The question here is at which biaxial strain in the (100) plane the density of CuAu2Sn3 (C2/m) reaches 10.731 g/cm³, within 0.020 g/cm³, and we answer it with r2SCAN calculations in VASP. What we have to work with is a fixed set of settings, namely -3.6, -2.4, -1.2 and 0 %.

Our opening run at 0 % yields 10.475 g/cm³. The value so far is too low, and since stretching a crystal usually lowers its density, the next setting to try is −1.2 %, which gives 10.602 g/cm³.

From the last two runs, a straight line suggests about −2.4 %. So −2.4 % is next, being the nearest we have, and it comes out at 10.722 g/cm³. That is within the tolerance of the target, so the search stops here.